Target: a lattice parameter a of 3.93 Å for CdZnS2 (P-4m2), within 0.01 Å. Setting varied: pressure. Method: PBE+D3 in CP2K. Keep in mind that the calculations are available at 0, 1.5, 3 and 4.5 GPa and at no other settings.

We start at 0 GPa. This gives 3.96 Å. At this point the result is too high. It is known that pressure usually shortens the lattice parameters. Following that, the next run uses 3 GPa, and the value there is 3.90 Å. From a linear estimate through the last two points, the target should be reached at roughly 1.5 GPa. Running at the nearest setting, 1.5 GPa, gives 3.93 Å. That meets the target within the tolerance, which ends the search after three runs.